To answer at which pressure the minimum direct gap of GaBPN (P3m1) reaches 0.678 eV within 0.010 eV, runs with WC in SIESTA are carried out. Only the settings 0, 5, 10 and 15 GPa were available for the runs.

Starting at 0 GPa, the calculation gives 0.459 eV. Because the opening run already used the outermost setting and came out too low, the search could move in one direction only. The next run used 5 GPa, with the result 0.572 eV. Drawing a straight line through the last two results puts the target at about 9.7 GPa, so the next run is at 10 GPa, the nearest setting available. It gives 0.671 eV. Here the tolerance is met, and the search stops after three runs in total.